### Finding a wanted change in volume per atom among yttrium-doped crystals that contain oxygen

We search 13 yttrium-doped crystals that contain oxygen for a change in volume per atom of -1.42 % within 0.20 %, computing one candidate at a time with PBE in VASP 6.6.1. The following table shows, for each candidate, the distance to the site's neighbours that earlier calculations report.

| candidate | crystal structure | defect | mean distance to neighbours (Å) |
|---|---|---|---|
| Zr2SiGeO8 | I-4 | Y-doped, cell of 24 atoms | 2.3373 |
| MgZnO2 | P3m1 | Y-doped, −1% biaxial strain in the (0001) plane, cell of 36 atoms | 2.1348 |
| KSrVO4 | Pnma | Y-doped, cell of 28 atoms | 2.4731 |
| Hf3GeO8 | P-43m | Y-doped, cell of 24 atoms | 2.3526 |
| Li6Hf2O7 | C2/c | Y-doped, cell of 30 atoms | 2.2460 |
| CaCuO2 | P4/mmm | Y-doped, cell of 32 atoms | 2.4302 |
| La2O3 | P-3m1 | Y-doped, cell of 30 atoms | 2.4453 |
| ZrTiO4 | I-4m2 | Y-doped, cell of 30 atoms | 2.2290 |
| ZrHfO4 | P2_1 | Y-doped, cell of 24 atoms | 2.2866 |
| SrTiO3 | cubic perovskite | Y-doped, cell of 40 atoms | 2.7012 |
| ScSbO4 | Cmmm | Y-doped, cell of 24 atoms | 2.2217 |
| BaSr2P2O8 | R-3m | Y-doped, cell of 26 atoms | 2.7686 |
| LaNbO4 | I4_1/a | Y-doped, cell of 24 atoms | 2.4174 |

For yttrium-doped crystals that contain oxygen, previous calculations show that distance to the site's neighbours and change in volume per atom mostly move in opposite directions. A larger distance to the site's neighbours thus points to a smaller change in volume per atom, and we choose accordingly.

For Y-doped CaCuO2, the first candidate, you obtain 0.27 %. The value is too high. Next is Y-doped KSrVO4, whose distance to the site's neighbours of 2.4731 Å is larger, and the result is -1.36 %. That matches the target of -1.42 %, and the search ends after two runs.